Looking for the right minimum direct gap among crystals that contain silicon

Here the goal is a minimum direct gap of 1.72 eV, to within 0.20 eV, and the candidates are 14 crystals that contain silicon. Using HSE06@PBE in GPAW 26.7.0, we calculate them one at a time. The atomic positions and cell shapes come from an earlier relaxation with PBEsol. The mean atomic mass of every candidate is already known:

```
candidate	mean atomic mass (u)
ZrSi2N4 (R3m)	29.06
NbSi2BiO8 (I-4m2)	40.50
SrAlSiH (P3m1)	35.92
Cd4SiSnO8 (C2/m)	51.74
Si3SnO8 (Fmm2)	27.58
SiO2 (Fd-3m)	20.03
HfZn2SiO6 (R3)	43.33
Si3Ge (P-4m2)	39.22
Hf2SiSnO8 (Pm)	52.65
SiCO4 (Cmmm)	17.35
SnSiO4 (P2_1/c)	35.13
Sr2Ca2SiGe (Pmn2_1)	59.35
HfSi2GeO8 (I-4m2)	36.27
Si3CO8 (P3m1)	18.69
```

Earlier results for crystals that contain silicon offer a useful guide: those with a higher mean atomic mass mostly have a smaller minimum direct gap. SiCO4 goes first, and its minimum direct gap comes out at 4.23 eV. The value lies above the target. A crystal with a higher mean atomic mass should help, so SrAlSiH (35.92 u) is next, giving 1.76 eV. With this result, the search is over: this is the crystal we wanted, found after two runs.